Which of 9 films that contain gallium has an ionisation energy of 6.8 eV, within 0.1 eV? The ionisation energy is calculated for one candidate at a time, with HSE06@PBE in GPAW. The crystal structures had been relaxed with PBE before these calculations.

Values of the band gap from earlier calculations are available for all candidates and are listed below.

| candidate | crystal structure | film | band gap (eV) |
|---|---|---|---|
| Al2GaAs2P(010) | Imm2 | 6.0 Å | 1.12 |
| LiGaAsI(11-20) | R3m | 12.4 Å | 1.73 |
| GaInAsP(010) | Pmc2_1 | 21.5 Å | 1.16 |
| AlGa4P5(100) | I-4 | 17.4 Å | 1.86 |
| Ga4As3P(010) | Cm | 8.0 Å | 1.74 |
| AlGaSbP(11-20) | R3m | 4.1 Å | 2.32 |
| AlGaInP3(11-20) | P3m1 | 8.0 Å | 2.09 |
| Li3Al2GaO6(10-10) | P31m | 9.3 Å | 3.70 |
| Al2Ga3AsP4(100) | Imm2 | 3.9 Å | 2.72 |

Since earlier results for films that contain gallium show that a larger band gap mostly comes with a higher ionisation energy, the candidates are chosen with this in mind. The first candidate is GaInAsP(010), and its ionisation energy comes out as 5.2 eV. This is too low, so a crystal with a larger band gap is chosen next: Al2Ga3AsP4(100), with a band gap of 2.72 eV. It gives 6.2 eV. The last two results indicate, by a linear estimate, a band gap of roughly 3.66 eV. Among those left, Li3Al2GaO6(10-10) with 3.70 eV is nearest, and its result is 7.2 eV. After three runs, the search ends without a match. The results so far, together with the rule that guided the search, place the wanted crystal at a band gap between 2.72 eV and 3.70 eV, yet none of the remaining candidates falls within that interval. The closest result was obtained for Li3Al2GaO6(10-10), at 7.2 eV.